The exercise asked which of 10 point defects in crystals that contain oxygen had a maximum gap near the Fermi level of 2.989 eV, within 0.100 eV. The maximum gap near the Fermi level was calculated with PBEsol in Quantum ESPRESSO, one candidate at a time.

From earlier calculations, the distance to the site's neighbours was available for all candidates, as shown here.

<table>
<tr><th>candidate</th><th>crystal structure</th><th>defect</th><th>mean distance to neighbours (Å)</th></tr>
<tr><td>ZnAl2O4</td><td>spinel</td><td>25% Si</td><td>1.811</td></tr>
<tr><td>RbCuO</td><td>I4/mmm</td><td>25% N</td><td>1.784</td></tr>
<tr><td>Li3NbO4</td><td>I-43m</td><td>N-doped, cell of 32 atoms</td><td>2.278</td></tr>
<tr><td>GeO2</td><td>I4_1/amd</td><td>P-doped, cell of 30 atoms</td><td>2.240</td></tr>
<tr><td>BaTiO3</td><td>Pmm2</td><td>Fe-doped, −3% biaxial strain in the (100) plane, cell of 40 atoms</td><td>1.965</td></tr>
<tr><td>AlGaO3</td><td>R32</td><td>Cl-doped, cell of 40 atoms</td><td>2.265</td></tr>
<tr><td>Ta2O5</td><td>Cmmm</td><td>5% F</td><td>2.028</td></tr>
<tr><td>Sr2ZrTiO6</td><td>I4/m</td><td>N-doped, cell of 40 atoms</td><td>2.039</td></tr>
<tr><td>InGaZnO4</td><td>R3m</td><td>25% N</td><td>2.158</td></tr>
<tr><td>Ba3SrNb2O9</td><td>P-3m1</td><td>La-doped, cell of 30 atoms</td><td>2.840</td></tr>
</table>

Among point defects in crystals that contain oxygen, earlier results showed that the maximum gap near the Fermi level was mostly larger where the distance to the site's neighbours was larger. The search followed this trend.

1. For the first candidate, Fe-doped BaTiO3, the calculation gave 0.295 eV.
2. The value lay below the target, so the search moved to a larger distance to the site's neighbours. For La-doped Ba3SrNb2O9, with 2.840 Å, the calculation gave 2.968 eV.

The value was close enough to 2.989 eV, and the search stopped with this crystal.